Question: at which biaxial strain in the (010) plane does the band gap of TiWO5 (Pmn2_1) reach 1.083 eV, within 0.020 eV? Calculations with PBEsol in Quantum ESPRESSO are used to answer it. Runs are available only at -1, -0.5, 0, +0.5 and +1 %.

A first calculation at 0 % returns 0.892 eV.

That is too low, and one run does not show which way to go. A second run at +0.5 % gives 0.813 eV.

A straight line through the last two runs reaches the target at about -1.21 %. The nearest available setting is -1 %, which gives 1.071 eV.

That is within tolerance of the target, so the search stops here.